**Finding a crystal with a given mean nearest-neighbour distance among crystals of space group P4/mmm that contain germanium**

Target: a mean nearest-neighbour distance of 2.5320 Å, within 0.0400 Å, from a pool of 12 crystals of space group P4/mmm that contain germanium. Each run covers one candidate, using PBE in VASP. The candidates and their known mean atomic masses are as follows.

| candidate | mean atomic mass (u) |
|---|---|
| TaWGe2 | 127.51 |
| Fe6PtGe | 75.35 |
| AlNi2Ge | 54.25 |
| Mn6ZnGe | 58.45 |
| Cs2GePbCl6 | 75.84 |
| Ge2Sn2Te3Se | 105.56 |
| Cs2GePbI6 | 130.71 |
| LiGe2BiO6 | 45.72 |
| HfGeO4 | 52.52 |
| NiRuGe2 | 76.26 |
| Mn6GeSn | 65.12 |
| Cs2GePbBr6 | 102.51 |

Guiding the search is a trend seen earlier in crystals of space group P4/mmm that contain germanium, whose members with a higher mean atomic mass mostly show a larger mean nearest-neighbour distance.

For NiRuGe2, the first candidate, the result is 2.5869 Å.

Above target, so we choose a lower mean atomic mass. Fe6PtGe (75.35 u) gives 2.5567 Å.

This crystal is the one sought, so the search ends after two runs.